Using PET-OMat-S in UPET, we calculate the elastic constant C44 of 16 crystals that contain titanium one at a time until one comes to 68 GPa, within 6 GPa.

The following table summarises what earlier calculations tell us about the formation energy of each candidate.

| candidate | structure | formation energy (eV/atom) |
|---|---|---|
| Ti2V2Si4As3P | I4mm | −0.53 |
| TiAgGe | I4/mmm | −0.25 |
| Hf2TiC3 | P-3m1 | −0.92 |
| TiAgGe | P-62m | −0.21 |
| TiTa2Co8W | P3m1 | −0.18 |
| Ti4Si3Ge | R3 | −0.52 |
| ZrHf2Ti2N5 | R3m | −1.77 |
| HfTi2N3 | P-3m1 | −1.77 |
| TiMoSi2 | P-6m2 | −0.37 |
| Ti2NbAlRu4 | R-3m | −0.68 |
| TiW2 | I4/mmm | −0.05 |
| TiGa12 | Im-3 | −0.08 |
| HfTiVN3 | I4mm | −1.53 |
| Ti3Cu7Mo3 | R3m | 0.06 |
| TiAl3Ni3Mo | R3m | −0.34 |
| TiWSiC3 | P3m1 | 0.12 |

Within crystals that contain titanium, earlier results show the formation energies and elastic constants C44 mostly moving in opposite directions, with a higher formation energy usually meaning a lower elastic constant C44. This is what guides our choice. We start with Ti2NbAlRu4, which gives 119 GPa. To bring the result down, we choose TiGa12, whose formation energy is higher at −0.08 eV/atom. The calculation gives 12 GPa. The straight line through the last two results meets the target at a formation energy of about −0.39 eV/atom, so TiMoSi2, with −0.37 eV/atom, comes next. It gives 146 GPa. From the last two results, a straight line reaches the target at a formation energy of about −0.20 eV/atom. We take TiAgGe (P-62m) (−0.21 eV/atom), the nearest remaining candidate, and get 66 GPa. This crystal meets the target of 68 GPa within the tolerance, which ends the search after four runs.